The search concerns ScGaN2 (P3m1) and asks which biaxial strain in the (0001) plane brings its Poisson's ratio to 0.335, within 0.002. The answer is obtained from PBEsol calculations in Quantum ESPRESSO 7.5. Calculations are available only at -3, -1.5, 0, +1.5 and +3 %.

Initially, a run is made at +3 %. It returns 0.326. A value that is too low at the very edge of the range leaves only one direction open. Accordingly, +1.5 % is tried next, with a result of 0.327.

The direction of the last step was correct, but its size was not sufficient. A run further on, at -1.5 %, yields 0.347. On a linear estimate from the last two points, the target would be met at about +0.3 %. A run at 0 %, the nearest setting available, gives 0.335. The value is thus close enough to the target of 0.335, and the search concludes.

For reference, all runs are collected in the table below in chronological order.

```
strain (%)  Poisson's ratio
3                     0.326
1.5                   0.327
-1.5                  0.347
0                     0.335
```